The question considered is which of 17 crystals that contain arsenic reaches a mean nearest-neighbour distance of 2.66 Å, with a tolerance of 0.02 Å. The mean nearest-neighbour distance is computed candidate by candidate, with PET-OMAD-S in UPET.

For every candidate, the mean atomic mass is available in advance, as shown here.

| candidate | structure | mean atomic mass (u) |
|---|---|---|
| In2B3As2P3 | R3m | 50 |
| Al2Ga3As4P | Cm | 59 |
| Pt6SbAs | I4mm | 171 |
| LiAlPbAs2 | Pmmm | 78 |
| Li2AsCl | P-6m2 | 31 |
| AlGa2InSbAs3 | Pmm2 | 78 |
| GaInAsP | Pmm2 | 73 |
| GaIn2As2N | Imm2 | 77 |
| B5SbAs2P2 | R3m | 39 |
| AlInSbAs | P3m1 | 85 |
| Al2InAs2N | I-4m2 | 55 |
| ScAsS2 | C2/c | 46 |
| Ga2In3Sb3As2 | R3m | 100 |
| LuYBiAs | R3m | 137 |
| Al2AsP | P4/mmm | 40 |
| Ta2Nb2AsP3 | C2 | 89 |
| Ga5SbAs4 | Imm2 | 77 |

Earlier results for crystals that contain arsenic show that those with a higher mean atomic mass mostly have a larger mean nearest-neighbour distance. This guides the choice of the next candidate.

The first calculation, for Ga5SbAs4, yields 2.47 Å. Since the result is below target, Ga2In3Sb3As2 is chosen for its higher mean atomic mass of 100 u. It gives 2.65 Å. The result is close enough to 2.66 Å, so this is the crystal that was looked for. The search took two runs.